**Dependence of the volume per atom of Zr3HfO8 (C2/m) on strain along [010] under uniaxial stress**

The aim was to find the strain along [010] under uniaxial stress for which the volume per atom of Zr3HfO8 (C2/m) equals 12.440 Å³ within 0.010 Å³. All runs used PBEsol in VASP. Calculations are available only at the following settings: -4.5, -3, -1.5 and 0 %.

At 0 %, the calculation gives 12.633 Å³. Because stretching a crystal usually gives it more volume, a value that is too high indicates on which side the target lies. The next run was therefore made at -3 % and yielded 12.506 Å³.

The straight line through the last two points meets the target at roughly -4.6 %. We therefore ran -4.5 %, the nearest available setting, and obtained 12.438 Å³. This agrees with the target of 12.440 Å³ within the tolerance, and the search ends after three runs.